Which pressure gives ScRu (CsCl type) a volume per atom of 15.853 Å³, within 0.070 Å³? We answer this with MACE-MPA-0 calculations in MACE. Runs are available at 0, 4, 8, 12 and 16 GPa and at no other setting, so the answer must be one of these.

We start with 0 GPa and obtain 16.643 Å³. So far the result is too high. We know that pressure lowers the volume per atom. This points us to 4 GPa, and the run there gives 16.195 Å³. We fit a straight line to the last two runs and read off about 7.1 GPa. The run at 8 GPa, nearest to that, gives 15.807 Å³. With this value inside the tolerance, the search is complete after three runs.

Here are all the runs from this section, in the order we carried them out.

| pressure (GPa) | volume per atom (Å³) |
|---|---|
| 0 | 16.643 |
| 4 | 16.195 |
| 8 | 15.807 |